The minimum direct gap of Bi2SeO2 (I4/mmm) depends on the pressure. We look for the pressure at which it equals 1.884 eV, within 0.010 eV. All runs use r2SCAN+D3(BJ) in VASP. Before these calculations, all structures had been relaxed with PBE. Only the settings 0, 1.5, 3 and 4.5 GPa are available for the calculations.

The first run is at 0 GPa. It gives 1.663 eV. A first result below the target at the outermost setting leaves only one direction open. The search therefore turns to 3 GPa and finds 1.837 eV. The linear estimate is 3.8 GPa. Of the available settings, 4.5 GPa is nearest. It yields 1.878 eV. That is close enough to 1.884 eV. No further run is needed.

All runs from this exercise are collected in the following table. The order is the order of calculation.

| pressure (GPa) | minimum direct gap (eV) |
|---|---|
| 0 | 1.663 |
| 3 | 1.837 |
| 4.5 | 1.878 |